## Adjusting share of Te replaced by Se to reach a chosen mean nearest-neighbour distance in Cd5Te4S (R3m)

Calculations with Stillinger-Weber in LAMMPS 22 Jul 2025 were used to find the share of Te replaced by Se that brought the mean nearest-neighbour distance of Cd5Te4S (R3m) to 2.6053 Å, within 0.0040 Å. Settings available for the runs: 0, 25, 62.5, 75 and 100 %. Nothing in between could be run.

First run at 100 %: 2.5881 Å.

The first run had used a setting at one end of the range, and its result was too low. Only settings on one side were left, so 62.5 % came next. It gave 2.6157 Å.

A linear estimate placed the target at about 77 %. The run was made at 75 % instead, as the nearest possible setting, and gave 2.6053 Å.

The search ended here, since the result was inside the tolerance. Total: three runs.